We look for the share of Ge replaced by Pb at which GeSe (R-3m) has a density of 4.96 g/cm³. A deviation of up to 0.10 g/cm³ is accepted. Each run is an rVV10 calculation with the unnamed code. Runs can be done at 0, 25, 50, 75 and 100 % and nowhere else. Any answer has to come from one of these settings.

The first run, at 50 %, gives 6.30 g/cm³. We are above the target. With one point the direction is unclear, so the next run is at 100 %. It yields 7.31 g/cm³. The last step went the wrong way. The next run is on the other side, at 25 %. It gives 5.62 g/cm³. Not far enough yet. Continuing in the same direction, we try 0 %. This gives 4.99 g/cm³. The result falls within the tolerance. The search is done, with four runs in total.